The aim is to find, among 11 crystals of space group Amm2 that contain sulfur, one with a band gap of 2.350 eV within 0.100 eV. Candidates are calculated one after the other with r2SCAN in GPAW. For each candidate, the formation energy from earlier calculations is given in the table.

| candidate | formation energy (eV/atom) |
|---|---|
| GaCuS2 | −0.627 |
| CsRbCu2S4 | −0.707 |
| Mg3CdSeS3 | −1.411 |
| Cd4SeS3 | −0.797 |
| ZnCd3TeSe2S | −0.671 |
| Cs2Y2Hg2SeS5 | −1.534 |
| MgZn2CdS4 | −1.107 |
| K5PS4Cl2 | −1.489 |
| Cd2Pb2TeSeS2 | −0.548 |
| CdAu2GeS4 | −0.185 |
| Cu3SbS4 | −0.269 |

Earlier results for crystals of space group Amm2 that contain sulfur show that those with a higher formation energy mostly have a smaller band gap. This trend guides the choice of candidates.

A first calculation for Cd4SeS3 gives 1.268 eV. Below the target, the search moves to a lower formation energy and takes Mg3CdSeS3 (−1.411 eV/atom). This gives 2.536 eV. Above the target, the search moves to a higher formation energy and takes MgZn2CdS4 (−1.107 eV/atom). This gives 2.403 eV. The search ends with MgZn2CdS4, whose value of 2.403 eV meets the target after three runs.